Problem: at which strain along [100] under uniaxial stress does the uniaxial stress of Ga4Sb2AsP (Pm) reach -1.15 GPa, within 0.10 GPa? We answer this with SevenNet-l3i5 calculations in SevenNet 0.13.0. Calculations are available only at the following settings: -2.4, -1.2, +1.2 and +2.4 %.

To start, we try -1.2 %, which gives -0.61 GPa.

Recall that more stretching needs more tensile stress. The value so far being too high, the next run takes -2.4 %, and the result is -1.21 GPa.

Since this result is within the tolerance of the target, no further run is needed.

For exactly -1.15 GPa, interpolation between the runs gives about -2.28 %.